The hunt for a set longitudinal speed of sound among crystals that contain tungsten

Calculations with PET-MAD-S 1.6 in UPET are made one candidate at a time, to find which of 13 crystals that contain tungsten has a longitudinal speed of sound of 4.12 km/s, within 0.10 km/s. The table below lists the volume per atom of each candidate, taken from earlier calculations.

| candidate | structure | volume per atom (Å³) |
|---|---|---|
| W2MoO9 | Cmmm | 14.90 |
| W2MoSi5Ge | Fmm2 | 13.58 |
| BaW2PbO8 | I-4 | 15.88 |
| WMoSiN | Pmm2 | 12.76 |
| HfTiW2O8 | Cmmm | 11.33 |
| VWCN | P3m1 | 9.67 |
| VWPC | R3m | 12.00 |
| TiWSi2 | Pmm2 | 14.49 |
| WMoC | Pca2_1 | 12.43 |
| InWO4 | Cmmm | 11.91 |
| TaW3 | Fm-3m | 16.37 |
| Ta3W5 | Im-3m | 16.62 |
| TiWBi2O8 | C2 | 12.85 |

Earlier results for crystals that contain tungsten show that those with a larger volume per atom mostly have a lower longitudinal speed of sound, which helps guide the choice. First up is W2MoSi5Ge, with a result of 6.69 km/s. Too high, then. Next is Ta3W5, whose volume per atom of 16.62 Å³ is larger, and it yields 4.09 km/s. That matches the target of 4.12 km/s, so this crystal is the one sought.